The aim is to find the biaxial strain in the (0001) plane at which AuPd (R-3m) attains a density of 15.781 g/cm³, to within 0.020 g/cm³. Calculations with PBEsol in VASP provide the answer. We restrict the runs to 0, +0.75, +1.5 and +2.25 %, and no intermediate settings are computed.

At 0 %, the first calculation yields 16.017 g/cm³. The search now has a value that is too high. Because stretching a crystal usually lowers its density, it turns to +1.5 %, and this run produces 15.779 g/cm³. This meets the target of 15.781 g/cm³ within the tolerance, so no further runs are needed. An interpolation between the runs locates exactly 15.781 g/cm³ near +1.487 %.